We search 14 crystals of space group Pnma for one with a formation energy of −0.466 eV/atom. A deviation of up to 0.100 eV/atom is accepted. Each candidate is calculated in turn with PBE in CP2K. The mean nearest-neighbour distance of every candidate is known from earlier calculations. It is shown below.

```
candidate	mean nearest-neighbour distance (Å)
TiB	2.08
CoGe	2.35
Al2GeO5	1.77
TiO2	1.84
PtWSi	2.40
Ca3AsN	2.54
CrP	2.30
AlNi	2.47
Al2SnO5	1.82
Al2SiO5	1.69
WPO5	1.63
HfPdSi	2.57
IrSi	2.42
Li2HIO	1.72
```

Within crystals of space group Pnma, crystals with a larger mean nearest-neighbour distance mostly show a higher formation energy. This comes from earlier results. It guides which candidate we try.

CoGe is the first candidate. It gives a formation energy of −0.105 eV/atom.

The result is too high. The search moves to a smaller mean nearest-neighbour distance. The next candidate is CrP, at 2.30 Å. It yields −0.529 eV/atom.

This crystal meets the target within the tolerance. No further candidates are needed.